The question here is which of 11 crystals that contain ruthenium has a density of states near the Fermi level of 0.626 states/eV per atom, within 0.030 states/eV per atom. The density of states near the Fermi level is calculated with PW91 in SIESTA, one candidate at a time. Earlier calculations provide the mean nearest-neighbour distance of each candidate, and we list these values here.

```json
[
  {"candidate": "CoRuSi2", "structure": "P4/mmm", "mean nearest-neighbour distance (Å)": 2.4665},
  {"candidate": "TaRu", "structure": "R-3m", "mean nearest-neighbour distance (Å)": 2.7352},
  {"candidate": "NbRuO4", "structure": "Cmmm", "mean nearest-neighbour distance (Å)": 2.0164},
  {"candidate": "AlRu", "structure": "CsCl type", "mean nearest-neighbour distance (Å)": 2.6100},
  {"candidate": "AlRu2Mo", "structure": "Heusler", "mean nearest-neighbour distance (Å)": 2.6557},
  {"candidate": "ZrRuN2", "structure": "P-6m2", "mean nearest-neighbour distance (Å)": 2.2361},
  {"candidate": "AgIrRu2", "structure": "C2/m", "mean nearest-neighbour distance (Å)": 2.6726},
  {"candidate": "TiRu", "structure": "R-3m", "mean nearest-neighbour distance (Å)": 2.6312},
  {"candidate": "HfRuN", "structure": "P3m1", "mean nearest-neighbour distance (Å)": 2.1681},
  {"candidate": "AlRuSb2O6", "structure": "C2/m", "mean nearest-neighbour distance (Å)": 1.9780},
  {"candidate": "CuRu2", "structure": "CdI2 type", "mean nearest-neighbour distance (Å)": 2.6256}
]
```

Earlier results help here. Among crystals that contain ruthenium, those whose mean nearest-neighbour distance is larger mostly have a density of states near the Fermi level that is higher, and this guides the choice.

Starting with AlRu2Mo, we obtain 1.003 states/eV per atom.

This is too high, so we turn to a crystal with a smaller mean nearest-neighbour distance: ZrRuN2, with 2.2361 Å. It gives 0.721 states/eV per atom.

The last two results, taken along a straight line, point to a mean nearest-neighbour distance of about 2.0947 Å. Among those left, HfRuN with 2.1681 Å is nearest, and it gives 0.712 states/eV per atom.

The value lies above the target, so the next candidate should have a smaller mean nearest-neighbour distance. We choose NbRuO4 (2.0164 Å) and obtain 0.606 states/eV per atom.

That settles the search: this crystal is the one that was looked for.